For FeCl3 (ReO3 type), the question is which pressure gives a band gap of 0.63 eV, to within 0.01 eV. It is answered with PBEsol calculations in GPAW. Calculations are restricted to 0, 2, 4, 6 and 8 GPa, with no values in between.

First run: 0.69 eV at 0 GPa.

The first run used a setting at one end of the available range, and its value was too high. Only settings on one side therefore remain, and the next is 4 GPa, which gives 0.56 eV.

From the last two runs, a linear estimate places the target at roughly 1.8 GPa. The run at 2 GPa, the nearest setting, yields 0.62 eV.

The result is close enough to the target, and no further runs are needed.